Hg3Bi2S2Cl8 (C2/m): vary biaxial strain in the (100) plane until the minimum direct gap is 4.12 eV (tolerance 0.01 eV). Calculated with HSE06@PBE using GPAW. Input structures: relaxed with r2SCAN+D3(BJ). Runs are available only at -0.8, 0, +0.8 and +1.6 %.

First run at -0.8 % gives 4.15 eV. Result of the first run is above the target. That run already sat at the limit of the range, so the search can only move one way. +0.8 % gives 4.09 eV. A line through the last two results gives about 0.00 %. Nearest setting is 0 %, result 4.12 eV. This is within the tolerance around the target of 4.12 eV, so the search ends here after three runs.